### Finding the share of Te replaced by Se that gives Te (Pm-3m) a set volume per atom

Goal: a volume per atom of 22.0 Å³ ± 0.5 Å³ for Te (Pm-3m), by varying the share of Te replaced by Se. Calculations: r2SCAN, GPAW 26.7.0. The search is restricted to the settings 0, 25, 50, 75 and 100 %.

First, at 0 %, the result is 32.2 Å³. With the extreme setting the value is too high, which leaves settings on one side only. 25 % comes next and gives 29.6 Å³. The last two runs, joined by a straight line, point to about 98 %. At 100 %, the closest available, the result is 22.2 Å³. The result is close enough to 22.0 Å³, so the search is complete after three runs.